# Tuning the volume per atom of MgCd3Se2S2 (Amm2) by biaxial strain in the (010) plane

The target is a volume per atom of 27.9 Å³ for MgCd3Se2S2 (Amm2), to within 0.1 Å³. The setting varied is biaxial strain in the (010) plane, and each run uses SevenNet-0 in SevenNet 0.13.0. Calculations are available only at the following settings: -2.4, -1.2, 0, +1.2 and +2.4 %.

The search begins at 0 %, with a result of 27.3 Å³. So far the result is too low, and stretching a crystal usually gives it more volume. The search therefore moves to +2.4 %, which gives 27.9 Å³. With that, the result lies within the tolerance, and the search stops after two runs.